Which of 12 crystals that contain silicon has an effective electron mass of 0.17 mₑ, within 0.02 mₑ? The effective electron mass is calculated one candidate at a time with PBE in VASP. Earlier calculations give the band gap for each candidate. These values are listed below.

| candidate | structure | band gap (eV) |
|---|---|---|
| Si2GePbO8 | Pm | 0.735 |
| ZnAl6SiN8 | Pm | 3.386 |
| ZrSi2GeO8 | P3 | 4.433 |
| Si3GeSnPbN8 | Pm | 1.074 |
| In2Cd3SiO8 | Cm | 0.399 |
| SiGeC14 | Imm2 | 1.546 |
| MgZnSiO4 | C2/m | 3.124 |
| Ag4SiCO6 | C2 | 0.735 |
| Hf2SiSnO8 | P2 | 3.583 |
| HfSiGeSe6 | P2 | 0.693 |
| Li4SiCO6 | C2 | 3.715 |
| NaAlSiO4 | P6_3 | 4.037 |

The choice is guided by earlier results for crystals that contain silicon. In these, the effective electron mass is mostly larger where the band gap is larger.

1. We start with Hf2SiSnO8, which gives 1.65 mₑ.
2. The result exceeds the target. We move to HfSiGeSe6, with a smaller band gap of 0.693 eV, and get 0.49 mₑ.
3. Too high. Next is In2Cd3SiO8, whose band gap is smaller at 0.399 eV. The result is 0.17 mₑ.

This is the crystal sought. The search ends after three runs.